The task is to find a crystal with a net spin moment per atom of 1.907 μB, within 0.070 μB, among 15 crystals that contain iron. Calculations run one by one with PBE in Quantum ESPRESSO 7.5. The crystal structures were relaxed beforehand with PBEsol.

The density of states near the Fermi level of each candidate is known from earlier calculations. The table below lists them.

```
candidate           DOS within 0.2 eV of the Fermi level (states/eV per atom)
Ba2TaFeO6 (P4/mmm)                                                        0.2
Fe2Co2Ni (I4mm)                                                           1.2
Ba2FeWO6 (Fm-3m)                                                          0.2
FeCo (R-3m)                                                               1.1
FePt3 (Cmmm)                                                              1.0
Fe2Ni2PdPt3 (Pmm2)                                                        0.8
FeO (rock salt)                                                           0.6
Li2FeO2 (P-3m1)                                                           0.3
FeCuSi2 (Pmn2_1)                                                          0.3
Fe2Co3Ni3 (P4mm)                                                          0.8
FeB2 (P6/mmm)                                                             0.7
Fe3CoNiPt (P4mm)                                                          1.0
Mn3Fe3GeSn (P-6m2)                                                        0.8
LaFeO3 (Imma)                                                             0.5
FeCo2Ni4Cu (Pmm2)                                                         0.9
```

For crystals that contain iron, earlier results link density of states near the Fermi level and net spin moment per atom. A higher density of states near the Fermi level mostly means a larger net spin moment per atom. The next candidate is chosen on that basis.

1. The first candidate is Ba2FeWO6. Its net spin moment per atom comes out as 0.400 μB.
2. The value is too low, so the search moves to a higher density of states near the Fermi level. FePt3 has 1.0 states/eV per atom, and its result is 1.017 μB.
3. The result is below the target. Fe2Co2Ni has a higher density of states near the Fermi level (1.2 states/eV per atom) and is tried next. It gives 1.860 μB.

This is the crystal that was looked for. The search ends here.